Question: which of 12 crystals that contain iron has a maximum zone-centre phonon frequency without LO shift of 290.8 cm⁻¹, within 3.0 cm⁻¹? The maximum zone-centre phonon frequency without LO shift is calculated with EAM in LAMMPS 22 Jul 2025, one candidate at a time.

Each candidate's volume per atom, as found in earlier calculations, is given in the table.

| candidate | structure | volume per atom (Å³) |
|---|---|---|
| FeCoNiPt | P2/m | 11.6 |
| Fe2Ni8PdPt | P2/m | 11.5 |
| FeCoNiPd | Pmmm | 12.3 |
| FeCo2Pd | P4/mmm | 12.4 |
| Fe3Au | Cu3Au type | 12.9 |
| FePd4 | R-3m | 14.2 |
| FeCoNi | Pmm2 | 11.2 |
| FeNiPt2 | Pmmm | 12.7 |
| Fe2Co2NiPd | P4/mmm | 11.9 |
| FePd6Pt | P4/mmm | 14.3 |
| Fe3Co2Ni6Pd | Pm | 11.5 |
| Fe2Ni3Pd3 | Pm | 12.7 |

Guide: among crystals that contain iron, earlier results link a larger volume per atom with a lower maximum zone-centre phonon frequency without LO shift in most cases.

Fe2Ni3Pd3 is calculated first and gives 269.7 cm⁻¹. Since the value is too low, the next candidate has a smaller volume per atom: Fe2Co2NiPd, with 11.9 Å³. Result: 275.8 cm⁻¹. The result is below the target. A smaller volume per atom is needed, so Fe2Ni8PdPt (11.5 Å³) comes next and gives 299.6 cm⁻¹. A linear estimate puts the target at a volume per atom of about 11.6 Å³. FeCoNiPt, at 11.6 Å³, is the nearest remaining candidate and gives 290.4 cm⁻¹. This matches the target of 290.8 cm⁻¹, so this crystal is the one sought. The search ends after four runs.